## The biaxial strain in the (110) plane at which GaN (zinc blende) attains a given band gap

Which biaxial strain in the (110) plane brings the band gap of GaN (zinc blende) to 3.03 eV, within 0.02 eV, was established by successive G0W0@PBE calculations with VASP. All calculations start from geometries that had been relaxed with PBEsol. Calculations are available only at -2.4, -1.2, 0, +1.2 and +2.4 %, so the search is confined to these settings.

Starting at 0 %, the calculation gives 2.90 eV. The value is too low, but the direction of the required change is not yet known. A calculation at -1.2 % gives 2.98 eV. A straight line through the last two results reaches the target at about -1.9 %. The nearest available setting is -2.4 %, which gives 3.03 eV. This lies within the tolerance, and the search ended there.